### Searching among crystals that contain sulfur for a given band gap

Which of 8 crystals that contain sulfur has a band gap of 1.2 eV, to within 0.2 eV? The band gap is calculated with r2SCAN+D3(BJ) in VASP 6.6.1, one candidate at a time. Each candidate's mean atomic mass is available in advance, and the values are set out below.

```
candidate,structure,mean atomic mass (u)
PbS,zinc blende,119.6
ZnS,zinc blende,48.7
PbS,CsCl type,119.6
BeS,zinc blende,20.5
MnS,rock salt,43.5
MoS2,P6_3/mmc,53.4
PH12C6SN3,R3m,8.2
MgS,zinc blende,28.2
```

We are guided by earlier results for crystals that contain sulfur: within this group, a higher mean atomic mass mostly goes with a smaller band gap.

The first candidate is BeS, whose band gap comes out at 3.7 eV.

That is too high, so we turn to a crystal with a higher mean atomic mass: MoS2, whose mean atomic mass is 53.4 u. It gives 1.0 eV.

This crystal is therefore the one we wanted, found after two runs.